### Y2ScAlO6 (P-6m2): reaching a set density by adjusting pressure

My target is a density of 4.68 g/cm³ for Y2ScAlO6 (P-6m2), with a tolerance of 0.01 g/cm³. I vary the pressure and calculate each setting with PET-OMAD-S in UPET. For this question I am limited to the settings 0, 1.5, 3 and 6 GPa, and I cannot place runs between them.

At 0 GPa I get 4.60 g/cm³.

The value so far was too low. Since pressure raises the density, I moved to 1.5 GPa, on the side this points to, and obtained 4.64 g/cm³.

A straight line through the last two runs reaches the target at about 3.0 GPa. The nearest available setting is 3 GPa, which gives 4.68 g/cm³.

That is close enough to the target of 4.68 g/cm³, and the search ends here.